Goal: find the pressure at which the lattice parameter a of GaAs (zinc blende) reaches 5.52 Å, within 0.01 Å. Calculated with Tersoff in LAMMPS. We can compute at 0, 2, 4, 6 and 8 GPa and at no other settings.

Run 1, at 0 GPa, gives 5.65 Å. 2 GPa is next, because pressure usually shortens the lattice parameters and the value so far is too high. It gives 5.60 Å. From a straight line through the last two results: about 5.2 GPa. Nearest setting, 6 GPa, gives 5.52 Å. That is within the tolerance. We stop here.